**Mean nearest-neighbour distance of Al4In2As5P (P3m1) as a function of shear strain between [1-100] and [11-20]**

Target: a mean nearest-neighbour distance of 2.637 Å ± 0.001 Å for Al4In2As5P (P3m1), by adjusting the shear strain between [1-100] and [11-20]. Calculations: PBEsol, VASP. Runs are restricted to 0, +1.8, +3.6 and +5.4 %, and no other settings can be requested.

Starting at 0 %, the result is 2.657 Å. +3.6 % is tried next and gives 2.646 Å. It was the only direction left, because the first run used an extreme setting and its value was too high. A straight line through the two latest runs hits the target near +6.5 %, so the next run is at +5.4 %. It gives 2.637 Å. The result lies within the tolerance, and the search ends after three runs.